Target for this search: a mean nearest-neighbour distance of 2.4414 Å for Mg2SiSnAs4 (I-4), within 0.0010 Å, set by choosing the biaxial strain in the (100) plane. The runs are done with LDA in GPAW 26.7.0. For now, the runs are limited to the settings -2, -1, 0, +1 and +2 %.

Starting at 0 %, the calculation gives 2.4363 Å. At present the value is too low. Physics tells us that stretching a crystal usually moves its atoms apart, so +2 % comes next. Its result is 2.4476 Å. Following a linear estimate from the last two results, the target lies near +0.9 %, so the next run is at +1 %. It gives 2.4420 Å. That is close enough to 2.4414 Å, and the search stops after three runs.